### Choice of pressure for a target lattice parameter c of GaN (wurtzite)

The lattice parameter c of GaN (wurtzite) should reach 5.135 Å, within 0.002 Å. The pressure needed for this is found by PBEsol calculations in Quantum ESPRESSO. Calculations are available only at 0, 1.5, 3, 4.5 and 6 GPa.

The first run, at 0 GPa, gives 5.186 Å.

The value so far is too high. Since pressure usually shortens the lattice parameters, the next setting is 3 GPa, which gives 5.160 Å.

The last two runs, joined by a straight line, point to about 5.9 GPa. The nearest setting, 6 GPa, gives 5.136 Å.

This lies within the tolerance, and the search is complete.